**A search among crystals that contain oxygen for a chosen band gap**

This search aimed to find, among 14 crystals that contain oxygen, one whose band gap came within 0.20 eV of 5.71 eV. Each candidate was calculated in turn with PBE+D3(BJ) using Quantum ESPRESSO. These calculations were based on structures that had earlier been relaxed with PBEsol.

The mean atomic mass of each candidate was already known and is listed in the following table.

```
candidate,structure,mean atomic mass (u)
CuAsC2O6,R-3,25.85
K2Si4O9,P-1,22.30
AlGa2InO6,R3,37.72
Bi2TeO2,I4/mmm,115.51
SnSiO4,I4_1md,35.13
AlAsO4,I-4,27.65
SiO2,Cc,20.03
MgSiO3,C2/m,20.08
SnSiO4,Pnc2,35.13
La2O3,P-3m1,65.16
KBaNaSnO4,P-1,47.77
Ca8Bi4SO,Cmmm,86.04
Al2SnO5,Cmcm,31.58
Rb3KHg2O4,Amm2,76.07
```

Among crystals that contain oxygen, earlier results had shown that a higher mean atomic mass was mostly accompanied by a smaller band gap. I used this to choose the next candidate.

The search began with Al2SnO5, which gave 3.34 eV. As the result lay below the target, SiO2 was taken next for its lower mean atomic mass of 20.03 u, and it gave 5.64 eV. The search therefore ended with this crystal, which came within the tolerance of the target.